To find the share of Sc replaced by Al at which YSc4N5 (C2/m) has a density of 4.617 g/cm³ (within 0.008 g/cm³), I did a series of PET-OMat-S runs with UPET. I should mention that I'm limited to 0, 25, 50, 75 and 100 %, and runs at any other setting aren't possible.

A first calculation at 25 % came out at 4.557 g/cm³. Since the result is below the target and one run says nothing about the direction, I ran a second calculation at 75 %, which came to 4.520 g/cm³. That step went the wrong way, so the next run was at 0 %, on the other side. It gave 4.615 g/cm³. That falls within the tolerance, so no further runs were needed.